The minimum direct gap across crystals that contain zinc and how to hit a target

The aim here is to find, among 10 crystals that contain zinc, one with a minimum direct gap of 1.2 eV to within 0.2 eV. Each candidate is calculated in turn using GLLB-SC in GPAW 26.7.0. The structures used here come from a prior relaxation with PBEsol.

The candidates and their known mean atomic mass are as follows.

| candidate | structure | mean atomic mass (u) |
|---|---|---|
| Zn6CdHgS8 | P3m1 | 60.1 |
| ZnAg2SnS4 | I-42m | 66.0 |
| ZnPbSe2 | R3m | 107.6 |
| ZnCd2F6 | Immm | 44.9 |
| MgZn3S4 | P3m1 | 43.6 |
| MgZn7O8 | P3m1 | 38.1 |
| CaZnF4 | Cmmm | 30.2 |
| ZnBeS2 | P-4m2 | 34.6 |
| ZnBeTeSe | R3m | 70.2 |
| Zn3CdO4 | Pm | 46.6 |

Looking at earlier results for crystals that contain zinc, a higher mean atomic mass usually comes with a smaller minimum direct gap. The search makes use of this.

1. First up is ZnBeS2, which gives 5.1 eV.
2. The last result is too high, which points to a crystal with a higher mean atomic mass. For ZnAg2SnS4, with 66.0 u, we get 1.1 eV.

That makes it the crystal the search was after, and it ends after two runs.